We search 10 films with (0001) faces for one whose ionisation energy equals 8.06 eV within 0.20 eV. Each candidate requires a calculation with PBEsol, carried out in VASP 6.6.1. The table below lists the band gap of every candidate, taken from earlier calculations.

```
candidate,crystal structure,film,band gap (eV)
Sn3N4(0001),P6_3/m,3.4 Å,1.2
Ba3GaN3(0001),–,"8 Å, Ga at the surface",0.6
CO2(0001),P3_221,6.1 Å,5.0
Ge4H(0001),–,"13 Å, H-capped, H at the surface",0.2
LaCl3(0001),P6_3/m,4.3 Å,4.8
Ge15P2N18(0001),–,"8 Å, P at the surface",1.0
Y2Al8O15(0001),–,"11 Å, Y at the surface",0.7
GeO2(0001),P3_221,5.7 Å,2.1
CaMg2Sb2(0001),–,"8 Å, Mg at the surface",1.4
Sr3AlN3(0001),P6_3/m,5.3 Å,0.7
```

The choice is guided by earlier results for films with (0001) faces, which show that those with a larger band gap mostly have a higher ionisation energy.

For Y2Al8O15(0001), taken first, the result is 1.76 eV. The result falls short of the target. The next candidate therefore has a larger band gap: CO2(0001) (5.0 eV), which gives 9.21 eV. According to a straight line through the last two points, the target lies at a band gap of about 4.3 eV. The remaining candidate closest to this is LaCl3(0001) (4.8 eV), giving 8.26 eV. With this value the target of 8.06 eV is met within the tolerance, and this crystal is taken as the one sought.